Selecting among crystals that contain aluminium by formation energy

Calculations with SevenNet-l3i5 in SevenNet 0.13.0 are used to find, among 11 crystals that contain aluminium, one whose formation energy is -2.0493 eV/atom within 0.1000 eV/atom. Candidates are taken one at a time.

The table below gives the volume per atom of each candidate, taken from earlier calculations.

```
candidate      structure  volume per atom (Å³)
Al2Ga2InSb4As         Cm                 29.85
Al2SiO5              P-1                  9.48
Al4CuRh             I422                 15.18
Al6CoNiRu           P3m1                 15.55
LaScAl2O6            R32                 10.50
Al3Ga2CuO8            Cm                 11.09
AlWSeS3             Amm2                 20.28
Al5Sb2As2P          Imm2                 25.61
MnAl3Ni4           Im-3m                 12.01
Sr4Al6O13          I-43m                 16.67
La2ScAlO6         P4/mmm                 12.30
```

Previous work on crystals that contain aluminium shows that a larger volume per atom usually goes with a higher formation energy. Within crystals that contain aluminium, this serves as a guide when choosing which candidate to calculate.

The first candidate is Al5Sb2As2P, with a formation energy of -0.3639 eV/atom. This is too high, so the next candidate has a smaller volume per atom: Sr4Al6O13, with 16.67 Å³. It gives -3.0291 eV/atom. A linear estimate from the last two results places the target at a volume per atom of about 19.96 Å³. The nearest remaining candidate is AlWSeS3, at 20.28 Å³, which yields -0.4455 eV/atom. Summary of the unsuccessful search: according to the rule used and the results to date, the required volume per atom lies between 16.67 Å³ and 20.28 Å³. No candidate left untried falls in that range. Closest value: -3.0291 eV/atom, obtained for Sr4Al6O13.